### Choice of the strain along [100] under uniaxial stress for a wanted effective hole mass in LaHfNO2 (I2_12_12_1)

For LaHfNO2 (I2_12_12_1), an effective hole mass of 1.245 mₑ is wanted, within 0.005 mₑ. The strain along [100] under uniaxial stress that gives it is found from LAK calculations in VASP. A separate method, r2SCAN, was used earlier to relax the structures. The runs are limited to -1, -0.5, 0, +0.5 and +1 %.

At 0 %, a first value of 1.266 mₑ is obtained. This result is too high. To find the direction, a second run is needed. At +1 %, it gives 1.219 mₑ.

A straight line through the last two runs reaches the target at about +0.45 %. The nearest available setting is +0.5 %. It gives 1.244 mₑ. The target of 1.245 mₑ is therefore reached within the tolerance. The search stops here.